Finding the biaxial strain in the (001) plane that gives MgZnO2 (P-4m2) a wanted minimum direct gap

For MgZnO2 (P-4m2), we look for the biaxial strain in the (001) plane that brings the minimum direct gap to 3.57 eV, within 0.01 eV. Each setting is calculated with G0W0@PBE, using VASP 6.6.1. These values rest on structures relaxed earlier with PBE. Only the following settings can be run: -1.2, 0, +1.2 and +2.4 %.

We start at 0 % and obtain 3.59 eV. Too high. One run alone does not tell which way to move, so a second run follows at -1.2 %, giving 3.61 eV. From the last two results, a straight line meets the target at roughly +1.2 %. The run at +1.2 %, the closest available, gives 3.57 eV. This is within the tolerance, so the search stops here.

The runs made so far are gathered in the following table, in order.

```
strain (%)	minimum direct gap (eV)
0	3.59
-1.2	3.61
1.2	3.57
```